A target volume per atom of 18.198 Å³ for Ni3Pb2S2 (R-3m), within 0.040 Å³, is approached by varying the biaxial strain in the (0001) plane, with each run computed using r2SCAN in VASP 6.6.1. Calculations were restricted to -2, -1, 0, +1 and +2 %.

At +1 %, a value of 17.996 Å³ is obtained. Because stretching a crystal usually gives it more volume and the current value was too low, +2 % was chosen for the next run, giving 18.201 Å³. The target of 18.198 Å³ is thus met at +2 %, with 18.201 Å³, after two runs.